Take Re (hcp). We change its pressure until the Debye temperature is 358 K, within 1 K. The calculations are PET-OMAD-S, done in UPET. The catch is that runs exist for 0, 2, 4 and 8 GPa and for nothing in between.

The search begins at 4 GPa, which gives 347 K.
The value is below the target. We do not yet know the direction, so the next run is at 0 GPa. That gives 339 K.
Draw a straight line through the last two runs. It hits the target at about 9.5 GPa. The nearest setting we can use is 8 GPa, and it gives 358 K.
That result falls inside the tolerance. The search ends here, with three runs in total.